The aim is to find which of 10 films with (110) faces that contain ruthenium has a work function of 4.97 eV, within 0.02 eV. The work function is calculated with PBEsol in the unnamed code, one candidate at a time.

Earlier calculations provide the mean nearest-neighbour distance for every candidate. These values are collected in the following table.

```
candidate          crystal structure                     film  mean nearest-neighbour distance (Å)
IrRuSi2(110)                  P4/mmm                   19.0 Å                                 2.48
Ta2RuW(110)                   P4/mmm                    9.0 Å                                 2.66
Al6Ni5Cu4Ru5(110)                  –  10 Å, Cu at the surface                                 2.46
RuO2(110)                       Pa-3                    3.4 Å                                 1.88
TaNbRu2(110)                  P4/mmm                    6.4 Å                                 2.64
CoNiPtRu(110)                   P4mm                    3.7 Å                                 2.42
LiIn2Ru(110)                 Heusler                   11.4 Å                                 2.74
RuOsB4(110)                     Pmm2                    9.7 Å                                 1.90
Al2RhRu(110)                  P4/mmm                   10.5 Å                                 2.55
Al2NiRu(110)                  P4/mmm                    8.4 Å                                 2.48
```

Previous work on films with (110) faces that contain ruthenium indicates that a larger mean nearest-neighbour distance usually accompanies a smaller work function. This relation helps decide which candidate to try next.

The first calculation, for RuOsB4(110), yields a work function of 5.47 eV. To bring the value down toward the target, we move to a larger mean nearest-neighbour distance with CoNiPtRu(110), whose mean nearest-neighbour distance is 2.42 Å. Its result is 5.23 eV. The result lies above the target, so the next choice is Ta2RuW(110), with a larger mean nearest-neighbour distance of 2.66 Å. This gives 4.76 eV. A straight line through the last two results puts the target at a mean nearest-neighbour distance of about 2.55 Å. Of the candidates left, Al2RhRu(110) (2.55 Å) comes nearest, and it gave 4.82 eV. The result lies below the target, so the next choice is Al6Ni5Cu4Ru5(110), with a smaller mean nearest-neighbour distance of 2.46 Å. This gives 4.97 eV. This is the crystal the search was looking for, so no further candidates need to be checked.